We look for a crystal with a band gap of 2.65 eV, allowing 0.10 eV, among 14 crystals of three elements. One candidate at a time is calculated with mBJ in VASP 6.6.1. All structures were first relaxed with PBE. Only then were the listed properties calculated, with a different method.

The following table gives the known mean atomic mass of every candidate.

| candidate | structure | mean atomic mass (u) |
|---|---|---|
| Mn3CdTe4 | R3m | 98.5 |
| ZrTi3O8 | I-42m | 30.2 |
| SnS2O6 | Pa-3 | 31.0 |
| Ge3SnS4 | Cmmm | 58.1 |
| TiGeO3 | Amm2 | 33.7 |
| MgZnO2 | Pmn2_1 | 30.4 |
| ScGaO3 | Cm | 32.5 |
| K2CuSb | Cmcm | 65.9 |
| LiCrO2 | C2/m | 22.7 |
| Sc2GaN3 | P-3m1 | 33.6 |
| AlBiO3 | P6_3/mmc | 56.8 |
| Zn4SeS3 | Amm2 | 54.6 |
| ZnSiO3 | C2/m | 28.3 |
| SrTiO3 | cubic perovskite | 36.7 |

Within crystals of three elements, the band gap has mostly been smaller where the mean atomic mass is higher, according to earlier results. This rule, limited to crystals of three elements, steers the choice of candidates.

1. The first candidate is SrTiO3, with a band gap of 2.80 eV.
2. The value is too high. A higher mean atomic mass should help, so Zn4SeS3 (54.6 u) is next. Its result is 3.14 eV.
3. The result for Zn4SeS3 moved away from the target, against the rule of thumb, so the mean atomic mass is not all that counts. The search continues. Since the result lies above the target, we turn to a crystal with a higher mean atomic mass. This is K2CuSb, at 65.9 u, and it gives 1.76 eV.
4. A linear estimate from the last two results places the target near a mean atomic mass of 58.6 u. The closest remaining candidate is Ge3SnS4, at 58.1 u. It gives 0.00 eV.
5. Contrary to the rule of thumb, Ge3SnS4 takes the value further from the target. Clearly the mean atomic mass is not the only factor, and we go on. Since the result lies below the target, we turn to a crystal with a lower mean atomic mass. This is AlBiO3, at 56.8 u, and it gives 2.68 eV.

With this result the search is complete, and this is the crystal that was looked for.